This search concerns ZnSb (Pbca). We want its density to come to 6.48 g/cm³, within 0.01 g/cm³, by choosing the strain along [100] under uniaxial stress. Each setting is calculated with PBEsol in the unnamed code. The runs are limited to -2, -1, 0, +1 and +2 %.

We begin with 0 %. This gives 6.54 g/cm³.

Our value is too high. It is known that stretching a crystal usually lowers its density. This points to +2 % as the next setting. With +2 %, the value is 6.48 g/cm³.

The value lies within the tolerance. We stop after two runs.